We determine, with PBEsol in Quantum ESPRESSO 7.5, the pressure at which Ge5Te3Se2 (R-3m) attains a mean nearest-neighbour distance of 2.870 Å to within 0.001 Å. Calculations are available only at 0, 0.5, 1, 1.5 and 2 GPa.

The first run, at 0.5 GPa, gives 2.862 Å.

Because pressure usually brings the atoms closer together, a value that is too low points to 0 GPa. It gives 2.870 Å. After two runs, the result at 0 GPa, 2.870 Å, matches the target.